Problem: determine the biaxial strain in the (0001) plane that gives Co3RuSi4 (R3) an in-plane stress of -5.665 GPa ± 0.600 GPa. Method: PBE, as run in VASP 6.6.1. Calculations are available only at the following settings: -1.5, -0.75, +0.75 and +1.5 %.

The first run, at +0.75 %, gives 2.695 GPa. The value so far is too high. Since more stretching needs more tensile stress, the next setting is -0.75 %, which gives -2.869 GPa.

From a linear estimate based on the last two runs, the target should be reached at roughly -1.50 %. The nearest available setting is -1.5 %, so the next run is made there. It gives -5.907 GPa. Since this value is within the tolerance, no further run is needed. In total, the search took three runs.